**Steering the strain normal to the plane of PdPtSiGe (Pm) with the biaxial strain in the (001) plane**

The strain normal to the plane of PdPtSiGe (Pm) should come to -2.10 %, within 0.20 %. The question is which biaxial strain in the (001) plane achieves this, and PET-OMAD-S calculations in UPET 0.3.1 settle it. The calculations could be run only at -2, -1, +1 and +2 %.

We start at -2 %. The result is 2.33 %.

The value stands too high at this point. Because a crystal that is stretched in a plane usually gets thinner across it, the right move is clear. The search goes to -1 %. There it finds 1.14 %.

The last two runs define a straight line. It hits the target at roughly +1.7 %. At +2 %, the nearest setting, the value is -2.14 %.

That counts as a match for -2.10 %. The search stops after three runs.